Searching crystals of space group Fm-3m that contain copper for a chosen lattice parameter a

Candidates are calculated one after another until one has a lattice parameter a of 7.320 Å, within 0.009 Å. The pool holds 10 crystals of space group Fm-3m that contain copper. The method is HSE06 in the unnamed code. The following table lists each candidate with its mean atomic mass.

| candidate | mean atomic mass (u) |
|---|---|
| Cu7Rh | 68.5 |
| GaCu7 | 64.3 |
| Cu7Au | 80.2 |
| Ni6Cu2C | 54.6 |
| Fe7Cu | 56.8 |
| Cu7Si | 59.1 |
| Cu7Ge | 64.7 |
| TiCu3 | 59.6 |
| InCu7 | 70.0 |
| Cu7Pd | 68.9 |

For crystals of space group Fm-3m that contain copper, the mean atomic mass and the lattice parameter a tend to rise together. A higher mean atomic mass usually means a larger lattice parameter a. The search uses this pattern. For InCu7, the first candidate, the lattice parameter a is 7.506 Å. The value is too high. The search moves to a lower mean atomic mass. For Cu7Rh, with 68.5 u, the result is 7.315 Å. This is the crystal sought. The search stops after two runs.